I wanted to find the pressure at which MnB2 (P6/mmm) has a mean nearest-neighbour distance of 1.892 Å (tolerance 0.002 Å), so I ran GPAW with PBEsol at several settings. Of all the settings, only 0, 5, 10, 15 and 20 GPa are open to me for runs.

At 15 GPa, the first result was 1.873 Å. The value so far was too low. Since pressure usually brings the atoms closer together, I knew which side to go to, and the next run at 10 GPa gave 1.882 Å. A straight line through the last two runs reaches the target at about 4.4 GPa. The nearest setting I could use was 5 GPa, and it gave 1.891 Å. This meets the target of 1.892 Å within the tolerance, and I ended the search after three runs.